Goal: find the share of Ge replaced by Si that brings the band gap of GeSnO4 (Immm) to 1.234 eV, give or take 0.060 eV. Method: PBE, code: the unnamed code. The setup allows runs at 0, 25, 50, 75 and 100 % and at nothing in between.

Our first setting is 100 %. It gives 1.943 eV. Because the first run already used an extreme setting and its value was too high, the search can only move in one direction. We tried 50 % next, which gives 1.202 eV. That meets the target of 1.234 eV within the tolerance, so no further runs are needed. By interpolation between the runs, 1.234 eV exactly corresponds to about 52.2 %.